We look among 16 films that contain gallium for one whose minimum direct gap is 2.29 eV, to within 0.08 eV. Each candidate is calculated separately with PBE in VASP. For every candidate, the mean nearest-neighbour distance is available from earlier calculations. They are listed below.

```
candidate	crystal structure	film	mean nearest-neighbour distance (Å)
GaInTe2(11-20)	R-3m	4.3 Å	2.90
AlGaSbAs(010)	Cm	10.5 Å	2.52
AlGaO3(11-20)	R3c	7.4 Å	1.86
Al5GaSb6(010)	Cm	13.2 Å	2.69
Al4GaSbAs4(11-20)	R3m	6.2 Å	2.49
GaInAsP(100)	Pmn2_1	4.1 Å	2.41
Ga2In3As4P(11-20)	R3m	6.3 Å	2.53
Ga6As5P(010)	Cm	12.1 Å	2.44
Ga2InSb3(010)	Imm2	20.2 Å	2.71
GaIn2As3(100)	Imm2	6.4 Å	2.55
Al3GaSb2P2(11-20)	R3m	6.2 Å	2.48
Ga4CdAs4Se(11-20)	R3m	8.2 Å	2.48
Li3Al2GaO6(10-10)	P31m	4.6 Å	1.77
Ga3AsP2(010)	Imm2	11.8 Å	2.39
Al2Ga2AsP3(010)	Cm	3.9 Å	2.32
AlGa2N3(010)	Imm2	19.1 Å	1.91
```

In earlier results for films that contain gallium, mean nearest-neighbour distance and minimum direct gap mostly move in opposite directions: a larger mean nearest-neighbour distance, a smaller minimum direct gap. That tells us where to look.

We start with Ga6As5P(010), which gives 1.00 eV.

Too low, so we go to a smaller mean nearest-neighbour distance: AlGa2N3(010) (1.91 Å), which gives 2.09 eV.

On a straight line through the last two points, the target needs a mean nearest-neighbour distance of roughly 1.81 Å. Nearest among those left: Li3Al2GaO6(10-10), at 1.77 Å. It gives 2.23 eV.

This crystal meets the condition, and the search ends here.